The target is a minimum direct gap of 2.224 eV ± 0.009 eV for Bi3AsSe6 (single layer). The required strain along a shortest lattice vector under uniaxial stress is found from PBE0@PBE runs in GPAW. Before these calculations, each structure was relaxed with PBE. Calculations are available only at 0, +1.2, +2.4 and +4.8 %.

We begin at +4.8 % and obtain 2.083 eV.

The first run, at an extreme setting, gave a value too low, so only settings on one side remain. +2.4 % is next and gives 2.174 eV.

Linear estimation puts the target at about +1.1 %. The nearest setting available is +1.2 %, giving 2.221 eV.

This satisfies the tolerance, and the search is complete after three runs.